This report tracks a search for the pressure that brings the band gap of CaHfO3 (cubic perovskite) to 4.370 eV within 0.005 eV, using r2SCAN in VASP 6.6.1. Runs are possible only at 0, 3, 6, 9 and 12 GPa.

The first run, at 0 GPa, gives 4.289 eV. Since the first run, at an extreme setting, came out too low, settings on only one side are left. Next: 3 GPa, giving 4.319 eV. The last two runs, joined by a straight line, point to about 8.1 GPa. The nearest setting available is 9 GPa, which gives 4.370 eV. The run at 9 GPa gives 4.370 eV, which meets the target. The search ends after three runs.